Calculations with r2SCAN in VASP are used to find, among 10 crystals that contain silicon, a crystal whose effective electron mass equals 2.48 mₑ to within 0.07 mₑ. Only one candidate is calculated at a time. Prior to these calculations, all structures had been relaxed with PBEsol. The candidates are listed below together with their band gap, taken from earlier calculations.

```
candidate      structure  band gap (eV)
HfSi2GeO8            P-1          3.468
TiSiC2            P6_3mc          1.441
Li4Ti2SiGeO10      P-4m2          4.008
Si3Pb3N8              Pm          0.466
Ag2SiSnCO7        P2_1/m          2.117
TiSi3C4             P3m1          1.329
ZnSiBi2O6             R3          3.358
Si2Ge3SnN8            Pm          2.694
SiGe3Sn2N8            Cm          1.558
Lu2TaNbSi4O16      P-4m2          3.256
```

Earlier results for crystals that contain silicon show that those with a larger band gap mostly have a larger effective electron mass. This was used to guide the choice of candidates. The search is started with ZnSiBi2O6, which gives 0.56 mₑ. As the value falls short of the target, a candidate with a larger band gap is chosen, namely Li4Ti2SiGeO10 (4.008 eV), which yields 2.46 mₑ. This crystal is thus the one sought, and no further candidates were calculated. In total, two runs were made.